Crystals that contain molybdenum: identification of a crystal with a specified Debye temperature

A crystal with a Debye temperature of 453.8 K (tolerance 20.0 K) is sought among 15 crystals that contain molybdenum. Each candidate is calculated in turn, using PBEsol in the unnamed code. Values of mean nearest-neighbour distance for the candidates are known from earlier calculations and are given in the following table.

| candidate | structure | mean nearest-neighbour distance (Å) |
|---|---|---|
| Al2RhMo | P4/mmm | 2.6349 |
| TiMoN2 | Pnnm | 2.1304 |
| PtRhMo2 | P4mm | 2.6804 |
| Ti2WMoSi4 | Pmm2 | 2.5983 |
| HfMoCO | P3m1 | 2.2105 |
| HfTiMo2N4 | P2/m | 2.1577 |
| TiMoSiC | P6_3mc | 2.2272 |
| Ti2Mo2CN | I-4m2 | 2.0141 |
| Ta2MoC3 | P-3m1 | 2.1977 |
| TiTa8NbMo2 | P-1 | 2.7508 |
| VMo3 | Fm-3m | 2.6727 |
| TiMoGe | P3m1 | 2.5976 |
| NbMo | P2_1/m | 2.7273 |
| AlCu2Mo | P4/mmm | 2.5445 |
| ZrHfMo2N4 | P2/m | 2.1979 |

Previous results show that, for crystals that contain molybdenum, the mean nearest-neighbour distances and Debye temperatures mostly move in opposite directions: a larger mean nearest-neighbour distance goes with a lower Debye temperature. The choice was made accordingly.

1. First run, Ti2WMoSi4: Debye temperature 496.4 K.
2. Too high. Next is VMo3, whose mean nearest-neighbour distance is larger (2.6727 Å). Result: 468.0 K.

This crystal is the one sought, and the search ends here.